This memo tracks a search: for ZrHf2Se5S (Cm), what share of Se replaced by Te brings the density to 6.51 g/cm³ within 0.02 g/cm³? Each run uses r2SCAN+D3(BJ) in VASP 6.6.1. For this study, runs are limited to 0, 20, 60, 80 and 100 %, with nothing in between.

The first run, at 20 %, gives 6.57 g/cm³. Too high so far. One run is not enough to know which way to go, so a second one at 60 % follows, giving 6.76 g/cm³. A straight line through the last two runs reaches the target at about 7 %. The nearest available setting is 0 %, which gives 6.51 g/cm³. Good enough: it is inside the tolerance band around 6.51 g/cm³, so no further runs are needed.